What strain along [1-100] under uniaxial stress brings the volume per atom of InSe (P6_3/mmc) to 29.745 Å³, within 0.030 Å³? This was settled by calculations with PET-OMat-S+D3(BJ), using UPET. Runs can only be carried out at the following settings: -1, 0, +1 and +2 %.

At 0 %, the first run gave 29.529 Å³. So far the value is too low. The next setting, +2 %, was picked on the side indicated by the fact that stretching a crystal usually gives it more volume, and it gave 29.794 Å³. Between 0 % and +2 % the target is passed, so the next run was placed at +1 %, which gave 29.663 Å³. Neither +1 % nor +2 % gives a result within the tolerance, although the target of 29.745 Å³ lies between their results and no available setting lies between them. The closest value, 29.794 Å³, was obtained with +2 %. The target would be reached at about +1.6 % on a straight line between the two.